Among 8 crystals that contain fluorine, a crystal is sought with a longitudinal speed of sound of 3.27 km/s, within a tolerance of 0.07 km/s. The longitudinal speed of sound of each candidate is calculated in turn with PBEsol, using VASP. Each candidate is listed below with its mean atomic mass, which does not need to be calculated.

| candidate | structure | mean atomic mass (u) |
|---|---|---|
| Na2BrF | P4/mmm | 36.2 |
| CsSnF3 | cubic perovskite | 61.7 |
| BaSr3F8 | Pm-3m | 46.0 |
| PbIF | P4/nmm | 117.7 |
| K2CaMgF6 | Fm-3m | 25.7 |
| NaO3F | P2_13 | 18.0 |
| RbClF2 | R-3m | 39.7 |
| CsGeI2F | P4/mmm | 95.7 |

The choice is guided by a trend in earlier results for crystals that contain fluorine: those with a higher mean atomic mass mostly show a lower longitudinal speed of sound.

PbIF is calculated first and gives 2.23 km/s.

Since the value falls short of the target, the next candidate should have a lower mean atomic mass. The choice falls on CsGeI2F (95.7 u), which gives 3.18 km/s.

This result is too low, so a crystal with a lower mean atomic mass is taken next: CsSnF3, with a mean atomic mass of 61.7 u. It gives 3.82 km/s.

The search concluded without a result after three runs. Taken together with the guiding criterion, the computed values indicate a mean atomic mass between 61.7 u and 95.7 u for the sought crystal, but no untried candidate lies within that range. Of the crystals studied, CsGeI2F came nearest, with 3.18 km/s.